## Reaching a chosen volume per atom in CaZn2Cu3 (Cmmm) by adjusting biaxial strain in the (010) plane

Our aim is to tune the biaxial strain in the (010) plane until the volume per atom of CaZn2Cu3 (Cmmm) equals 14.929 Å³ within 0.020 Å³, with every step computed using WC in SIESTA. For this question we are restricted to runs at -3, -2, -1 and 0 %.

The search opens with a run at -1 %, and the result is 15.203 Å³. The result up to this point is too high. It is known that stretching a crystal usually gives it more volume, so the setting has to be shifted accordingly, and with -2 % the calculation gives 15.051 Å³. A straight line through the last two runs reaches the target at about -2.8 %. The nearest available setting is -3 %, and there the result is 14.925 Å³. Since this is within the tolerance, no further runs are needed, and the search ends after three runs.

To close this part, the table below summarizes every run in the sequence in which it was carried out.

```
strain (%)  volume per atom (Å³)
-1                        15.203
-2                        15.051
-3                        14.925
```